### The volume per atom of NbWMo2 (P2/m) as a function of biaxial strain in the (001) plane

For NbWMo2 (P2/m), we seek the biaxial strain in the (001) plane at which the volume per atom equals 15.885 Å³ within 0.030 Å³, using revTPSS calculations in VASP 6.6.1. For reference, the available settings are -2, -1, 0, +1 and +2 %, and no others.

Starting at 0 %, the calculation gives 16.048 Å³. The value so far is too high. Since stretching a crystal usually gives it more volume, the next run moves to -1 %, which gives 15.882 Å³. The value is now close enough to 15.885 Å³, and the search ends after two runs. The exact target of 15.885 Å³ would lie at about -0.98 %, by interpolation between the runs.